The target for Hg2PbP2 (P-4m2) is a lattice parameter c of 7.80 Å, within 0.01 Å. The setting to find is the pressure, and PBE calculations in the unnamed plane-wave code are used for it. The available settings are 0, 1.5, 3 and 6 GPa, and no others.

We start at 6 GPa and get 7.72 Å. So far the result is too low. We know that pressure usually shortens the lattice parameters. That points to 3 GPa, which gives 7.80 Å. Good enough. The search is finished.